### Finding the pressure that gives LiO (P6_3/mmc) a chosen change in volume per atom

For LiO (P6_3/mmc), we search for the pressure that gives a change in volume per atom of -1.75 % within 0.20 %. The calculations use PBEsol in VASP. Only the settings 1.5, 3, 4.5 and 6 GPa are open to calculation.

We start at 4.5 GPa and obtain -5.00 %. The value is too low. With only one run we cannot tell the direction, so we try 3 GPa as well and obtain -3.48 %.

A straight line through the last two runs reaches the target at about 1.3 GPa. The nearest available setting is 1.5 GPa, and it gives -1.82 %. With this value inside the tolerance, no further run is needed.